This search targets a volume per atom of 7.46 Å³, within 0.02 Å³, for GeC5 (P3m1). The variable is the biaxial strain in the (0001) plane, and PBEsol calculations in VASP supply each value. Only the settings -1.2, 0, +1.2 and +2.4 % enter the calculations, so the answer must come from among them.

A first run at +2.4 % returns 7.94 Å³. The current result is too high, and stretching a crystal usually gives it more volume. The next run therefore uses +1.2 % and yields 7.77 Å³. A straight line through the last two runs reaches the target at about -1.0 %. The nearest available setting is -1.2 %, and it gives 7.45 Å³. The value now falls within the tolerance, which ends the search after three runs.